**Adjusting biaxial strain in the (010) plane to obtain a given mean nearest-neighbour distance for Si5GeN8 (Pm)**

The question taken up next concerns Si5GeN8 (Pm): which biaxial strain in the (010) plane gives it a mean nearest-neighbour distance of 1.7549 Å, to within 0.0020 Å? It is settled by calculations with PBEsol in VASP 6.6.1. Calculations are available at -1.5, 0, +1.5 and +3 % and at no other settings.

We begin at 0 %, where the calculation yields 1.7419 Å. The value so far is too low. Since stretching a crystal usually moves its atoms apart, the next setting is +1.5 %, which gives 1.7555 Å.

Here the result agrees with the target of 1.7549 Å to within the tolerance, and the search closes after two runs. Between the calculated points, interpolation gives about +1.43 % as the setting for exactly 1.7549 Å.